# Finding the isotropic strain that gives Hf (hcp) a chosen pressure

The question is at which isotropic strain the pressure of Hf (hcp) reaches 10.1 GPa, within 0.9 GPa. Calculations with PBEsol in the unnamed plane-wave code are used to answer it. Runs can be carried out at -3, -2.5, -1.5, -1, -0.5, +0.5, +1, +1.5, +2, +2.5 and +3 %, and at no other setting.

The search begins at -3 %, which yields 12.1 GPa. So far the value is too high. The relevant fact is that compressing the lattice raises the pressure. Accordingly, -1.5 % is tried next. Its result is 5.5 GPa. Fitting a straight line through the last two runs suggests about -2.55 %. At -2.5 %, the nearest available setting, the value is 9.8 GPa. The target of 10.1 GPa is thus met within the tolerance. The search ends after three runs.